For CsH (rock salt), the share of Cs replaced by Rb is sought at which the lattice parameter a equals 6.021 Å to within 0.020 Å. Each run uses PET-OMAD-S in UPET 0.3.1. The available settings are limited to 0, 25, 50, 75 and 100 %.

The first run, at 25 %, gives 6.176 Å. Being above the target, this result alone does not show which way to move. A run at 50 % gives 6.112 Å. A linear estimate from the last two runs places the target near 86 %. The closest setting that can be run is 75 %, and it gives 6.033 Å. This run is within the tolerance, and the search concludes after three runs.